**Screening crystals that contain hydrogen for a chosen minimum direct gap**

The task: among 11 crystals that contain hydrogen, find one with a minimum direct gap of 7.0 eV, give or take 0.1 eV. Each candidate is calculated separately with HSE06@PBE, using GPAW 26.7.0. Before these calculations, the crystal structures had been relaxed with r2SCAN+D3(BJ).

We already know the mean atomic mass of every candidate, as listed below.

| candidate | mean atomic mass (u) |
|---|---|
| H2S (P4_2nm) | 11 |
| TeH2O3 (P1) | 30 |
| Mg2H2O3 (P-3m1) | 14 |
| PHF2 (P2_12_12_1) | 17 |
| HCl (I4mm) | 18 |
| LiH3CS3 (Pna2_1) | 15 |
| LiH3Se3C (Pna2_1) | 32 |
| CaH2O2 (P-3m1) | 15 |
| H2O (I4_1/amd) | 6 |
| AlHO2 (Cmc2_1) | 15 |
| MgCdH4O4 (C2/m) | 20 |

This trend holds for crystals that contain hydrogen in earlier results: a higher mean atomic mass mostly comes with a smaller minimum direct gap. It helps us decide which candidate to try. Our first calculation is for LiH3Se3C, and it gives a minimum direct gap of 3.0 eV. This is too low, so a crystal with a lower mean atomic mass is chosen next: H2S, with a mean atomic mass of 11 u. It gives 5.8 eV. Being below the target, the result points to a lower mean atomic mass. For H2O (mean atomic mass 6 u), the calculation gave 7.8 eV. At this point the exercise has a clear outcome. Following the rule, the wanted crystal should have a mean atomic mass from 6 u to 11 u, but no untried candidate lies in that interval. Of the crystals we did compute, H2O came nearest, with 7.8 eV. In all, the search took three runs.